This section searches 14 single layers for an ionisation energy of 6.1 eV, with a tolerance of 0.2 eV. The ionisation energy is calculated for each candidate in turn, with HSE06@PBE in GPAW. The crystal structures had been relaxed with PBE before these calculations. Earlier calculations provide the band gap for all candidates, shown in the table.

```
candidate	band gap (eV)
Ga3TeSe2	2.429
SnSb2Te4	0.846
Zr2SnS6	1.625
ReMoS4	0.955
Re2WS6	0.974
S3Br	0.813
GaIn2S3	2.646
MgZnCl4	5.982
AlAs	2.074
GaGeBiSe4	0.995
GeO	3.674
TeO2	3.704
Ca2ZnCl6	5.707
Zr2SeS3	1.774
```

Among single layers, a larger band gap has mostly gone with a higher ionisation energy in earlier results, and the search uses this as a guide.

For the first candidate, SnSb2Te4, the result is 5.0 eV. The value falls short of the target. Next is Ga3TeSe2, which has a larger band gap (2.429 eV), and it gives 6.0 eV. Since the value is within the tolerance, this crystal is the answer, and no further crystals need to be checked.